**Screening crystals that contain lead for a target value of the minimum direct gap**

Using PBEsol in GPAW, the minimum direct gap is calculated for one candidate after another, in order to find which of 11 crystals that contain lead reaches 1.0 eV within 0.1 eV.

The mean atomic mass is known for every candidate and is given in the following table.

| candidate | structure | mean atomic mass (u) |
|---|---|---|
| Pb2Bi2O7 | Fd-3m | 86 |
| TlPbBr3 | R-3c | 130 |
| CaHf2PbO6 | Amm2 | 70 |
| CdPbSe2 | Cm | 119 |
| Hg4Pb4SeS7 | Cm | 121 |
| CaSnPbCl6 | P312 | 64 |
| SnPbF4 | R-3m | 67 |
| TlPbI2Br | P2_1/m | 149 |
| SrHf2PbO6 | P4/mmm | 75 |
| HfPbO3 | I4/m | 87 |
| CdPb4SeS4 | Cm | 115 |

Among crystals that contain lead, the minimum direct gap has in earlier results mostly fallen as the mean atomic mass rises, and the search is guided accordingly.

Starting with CaSnPbCl6, the calculated minimum direct gap is 2.8 eV.

As the value exceeds the target, the next candidate should have a higher mean atomic mass. This is Hg4Pb4SeS7, at 121 u, which gives 1.0 eV.

As this agrees with the target value of 1.0 eV within the tolerance, this crystal is the one sought.